At which pressure does the density of SrTiAl2O6 (R32) come to 4.83 g/cm³? The tolerance is 0.01 g/cm³. Runs are done with rSCAN in GPAW. The choice is limited to 0, 2.5, 5 and 7.5 GPa. Runs at other settings are not possible.

Run 1, at 7.5 GPa: 4.89 g/cm³. The result is too high. From physics, pressure raises the density. That points to 2.5 GPa as the next setting. 2.5 GPa gives 4.76 g/cm³.

A straight line through the last two runs reaches the target at about 5.2 GPa. The nearest available setting is 5 GPa. It gives 4.83 g/cm³. The target was 4.83 g/cm³. This result is within the tolerance. No further runs are needed.

The table below gives every run described above, in order.

| pressure (GPa) | density (g/cm³) |
|---|---|
| 7.5 | 4.89 |
| 2.5 | 4.76 |
| 5 | 4.83 |